The question here is which of 11 crystals of space group Pm has a net spin moment per atom of 0.33 μB, within 0.07 μB. We calculate the net spin moment per atom for one candidate at a time with LAK in VASP. The structures used here come from an earlier relaxation with PBEsol.

The table below lists the density of states near the Fermi level for each candidate, as found in earlier calculations.

| candidate | DOS within 0.2 eV of the Fermi level (states/eV per atom) |
|---|---|
| Fe3CoNiPt | 0.5 |
| MnFe3NiPt | 0.6 |
| Ti3CrCN3 | 0.3 |
| Co3Ni3Pt2 | 0.8 |
| CrW3CN3 | 0.2 |
| Co6NiPd | 0.7 |
| Co2Ru2Si3Ge | 0.4 |
| Cr2BiSb3 | 0.3 |
| Fe3NiCuPt | 0.6 |
| Al2CoNi | 0.5 |
| Fe2Ni3Pd3 | 0.6 |

Earlier results for crystals of space group Pm show that those with a higher density of states near the Fermi level mostly have a larger net spin moment per atom. We use that to pick the next candidate.

Our first calculation is for Co3Ni3Pt2. The result is 1.07 μB. The result is above the target, so we move to a lower density of states near the Fermi level and try MnFe3NiPt, at 0.6 states/eV per atom. It gives 2.17 μB. MnFe3NiPt does not follow the rule of thumb: its result moved away from the target. So the density of states near the Fermi level is not everything, and we continue. To bring the value down, we choose a crystal with a lower density of states near the Fermi level, namely CrW3CN3 (0.2 states/eV per atom). The result is 0.29 μB. The result falls inside the tolerance, so this crystal is the one we were after.